### Search for the share of S replaced by Te that gives Ga8Se5S3 (single layer) the wanted lattice parameter b

For Ga8Se5S3 (single layer), the share of S replaced by Te was sought at which the calculated lattice parameter b equals 13.60 Å within 0.03 Å. All runs used MACE-MPA-0 in MACE. Only the settings 0, 33.3, 66.7 and 100 % were accessible in the calculations.

The first run, at 66.7 %, gives 13.39 Å. This is below the target, and since a single run does not show which direction to take, a second run follows at 0 %, giving 12.99 Å. Going the other way, to 100 %, yields 13.62 Å. Since this is within the tolerance, no further runs are needed, and the search is complete after three runs. An interpolation between the runs places the exact value of 13.60 Å at roughly 97.1 %.